For BaZrN2 (P4/nmm), we want a band gap of 1.87 eV (within 0.01 eV) and ask which pressure gives it. Calculations with HSE06 in the unnamed code were used to find out. For the crystal structures we relied on a previous relaxation done with r2SCAN. Our choice was restricted to the settings we could actually run, which were 0, 4, 8, 12 and 16 GPa.

The run at 0 GPa comes out at 2.07 eV. The value from the first run, at the extreme setting, was too high. With only one direction left to go, we moved on to 4 GPa. This run gave 2.02 eV.

Following a straight line through the two latest points, the target should be at roughly 16.0 GPa. At 16 GPa, the closest setting available, we get 1.87 eV. We stopped here, since this result is within the tolerance. In total the search took three runs.